Search over shear strain between [11-20] and [0001] for a chosen mean nearest-neighbour distance of Sb2Te2Se (R-3m)

For Sb2Te2Se (R-3m), the shear strain between [11-20] and [0001] is sought at which the mean nearest-neighbour distance comes to 2.9818 Å (within 0.0004 Å). Calculations with PBE+D3(BJ) in VASP 6.6.1 were used for this. The available settings are limited to 0, +0.75, +1.5 and +2.25 %.

At 0 %, a value of 2.9869 Å is obtained. +0.75 % was taken next, giving 2.9843 Å. This follows because the first run, made at an extreme setting, was too high, so only settings on one side were left.

The linear estimate based on the last two points is about +1.47 %. Since +1.5 % is the nearest setting that can be used, it was run next and yields 2.9815 Å. The target of 2.9818 Å is thus met within tolerance, and the search stops here.